**Searching crystals of four elements for a wanted density**

Among 11 crystals of four elements, which one reaches a density of 5.22 g/cm³, to within 0.20 g/cm³? Candidates are calculated one by one with MACE-MPA-0 in MACE.

The mean atomic mass of each candidate is already known and is listed below.

```json
[
  {"candidate": "Si4Ge2PbC3", "structure": "P3m1", "mean atomic mass (u)": 50.1},
  {"candidate": "MgCoGeO4", "structure": "Imma", "mean atomic mass (u)": 31.4},
  {"candidate": "Ga2In2AsP3", "structure": "Amm2", "mean atomic mass (u)": 67.1},
  {"candidate": "ZrZn4Sb2P2", "structure": "P4/mmm", "mean atomic mass (u)": 73.1},
  {"candidate": "Ba3SrSn2O8", "structure": "Amm2", "mean atomic mass (u)": 61.8},
  {"candidate": "Si2GePbO8", "structure": "P3m1", "mean atomic mass (u)": 38.7},
  {"candidate": "BaSrZr2O6", "structure": "Fm-3m", "mean atomic mass (u)": 50.3},
  {"candidate": "YScTi2O6", "structure": "P2_1/c", "mean atomic mass (u)": 32.6},
  {"candidate": "CoNiPdSi6", "structure": "P3m1", "mean atomic mass (u)": 43.6},
  {"candidate": "NiWPb2O6", "structure": "Fm-3m", "mean atomic mass (u)": 75.3},
  {"candidate": "MnNi4Pd2Pt", "structure": "Pmmm", "mean atomic mass (u)": 87.2}
]
```

The choice is guided by earlier results for crystals of four elements. In these, crystals with a higher mean atomic mass mostly also have a higher density.

Starting with MnNi4Pd2Pt, the density is 11.08 g/cm³. Since the value is too high, a lower mean atomic mass is needed. Si2GePbO8 has 38.7 u and gives 3.01 g/cm³. A linear estimate from the last two results gives a mean atomic mass of about 52.0 u. The closest remaining candidate is BaSrZr2O6 (50.3 u). Its result is 5.53 g/cm³. A straight line through the last two results puts the target at a mean atomic mass of about 48.9 u. Of those left, Si4Ge2PbC3 comes nearest (50.1 u). It gives 5.33 g/cm³. So this is the crystal that fits the target of 5.22 g/cm³. The search ends after four runs.